We want to find which of 13 crystals that contain strontium has an electronic permittivity of 2.3, within 0.1. We calculate the electronic permittivity for one candidate at a time with r2SCAN in the unnamed code. Each candidate's minimum direct gap is known from earlier calculations. The values are as follows.

```
candidate,structure,minimum direct gap (eV)
BaSrTi2O6,Cm,2.869
SrSe,rock salt,3.249
Sr2ScBiO6,R-3,2.715
Sr2ZnWO6,I4/m,3.651
Sr2NbInO6,Fm-3m,4.194
SrF2,P-62m,7.699
Sr4TiSnO8,C2/m,3.667
BaSrCu2S2F2,P4mm,2.021
SrC2,C2/m,3.023
Sr2Cu2SeSF2,P4mm,1.895
Sr2MgWO6,I4/m,3.472
Sr2SnO4,Cmce,3.760
Sr2NbGaO6,Fm-3m,3.812
```

The choice follows a trend from earlier results. In crystals that contain strontium, the electronic permittivity is mostly lower when the minimum direct gap is larger.

We begin the search with Sr2ScBiO6. Its electronic permittivity comes out as 4.4. This is above the target, so we pick a crystal with a larger minimum direct gap next: SrF2, with a minimum direct gap of 7.699 eV. It gives 2.3. The search stops here, after two runs, because this crystal meets the target closely enough.